I wanted to find the pressure at which K5LiSe3 (P-62m) had a minimum direct gap of 1.445 eV, to within 0.010 eV, and ran PBE calculations in GPAW to find it. The calculations could only be run at 0, 1, 2 and 3 GPa.

I started at 0 GPa, which gave 1.419 eV. The result from the first run, made at an end setting, was too low. Because no setting existed past that end, the search could only continue in one direction, and 2 GPa gave 1.522 eV. Between 0 GPa and 2 GPa the result crossed the target, so I picked 1 GPa in that range. The result was 1.480 eV. No setting hit the target. The results for 0 GPa and 1 GPa, which are neighbours among the available settings, bracketed 1.445 eV, but neither was within the tolerance. The closest was 0 GPa at 1.419 eV, and a straight line between the two results reaches the target at about 0.4 GPa.

The runs described above, in the order they were made, were as follows:

<table>
<tr><th>pressure (GPa)</th><th>minimum direct gap (eV)</th></tr>
<tr><td>0</td><td>1.419</td></tr>
<tr><td>2</td><td>1.522</td></tr>
<tr><td>1</td><td>1.480</td></tr>
</table>